### Dependence of the minimum direct gap of TiNiGe (half-Heusler) on strain along [111] under uniaxial stress, with a search for a set value

At which strain along [111] under uniaxial stress the minimum direct gap of TiNiGe (half-Heusler) reaches 1.806 eV, within 0.008 eV, is determined below by a series of HSE06 calculations in VASP. The available runs are restricted to the settings 0, +0.8, +1.6 and +2.4 %.

Starting at 0 %, the calculation returns 1.859 eV.

Because the initial run was made at the extreme setting and its value was too high, the search could continue in one direction only. At +1.6 % the value is 1.751 eV.

The last two results, joined by a straight line, reach the target at roughly +0.79 %. At +0.8 %, the nearest available setting, the result is 1.804 eV.

This lies within the tolerance, and the search is complete after three runs.